This brief records a search among 12 arsenic-doped crystals for a change in volume per atom of 2.721 % (tolerance 0.200 %). Each candidate is calculated in turn with SevenNet 0.13.0 at the SevenNet-l3i5 level.

The distance to the site's neighbours of each candidate is known from earlier calculations and is listed below.

| candidate | crystal structure | defect | mean distance to neighbours (Å) |
|---|---|---|---|
| SiC3 | P3m1 | As-doped, cell of 36 atoms | 1.9176 |
| Cr4InCuSe8 | F-43m | As-doped, cell of 28 atoms | 2.4907 |
| Si7Ge | Amm2 | As-doped, cell of 32 atoms | 2.4584 |
| Zr2Sn2SeS7 | Cm | As-doped, cell of 24 atoms | 2.7561 |
| MgO | rock salt | As-doped, cell of 54 atoms | 2.3530 |
| TiCoSi | P-62m | As-doped, cell of 27 atoms | 2.5271 |
| Ca2NiN2 | I4/mmm | As-doped, cell of 30 atoms | 2.1375 |
| Sn4TeSe2S5 | Cm | As-doped, cell of 24 atoms | 2.7250 |
| ZnHg4Te5 | R3m | As-doped, cell of 30 atoms | 2.6128 |
| Ga2O3 | C2/m | As-doped, cell of 30 atoms | 1.9987 |
| Nb5Si3 | P6_3/mcm | As-doped, cell of 32 atoms | 2.8394 |
| SiGe2 | P3m1 | As-doped, +4.5% biaxial strain in the (0001) plane, cell of 24 atoms | 2.5719 |

For arsenic-doped crystals, previous results indicate that the change in volume per atom is mostly smaller where the distance to the site's neighbours is larger. The choice of candidates is guided accordingly.

Calculation begins with As-doped ZnHg4Te5, which gives -1.643 %. Since the value falls short of the target, the next candidate has a smaller distance to the site's neighbours. This is As-doped Ga2O3 (1.9987 Å), which yields 2.850 %. Since the value is sufficiently close to the target of 2.721 %, this is the crystal that was being looked for. The search required two runs.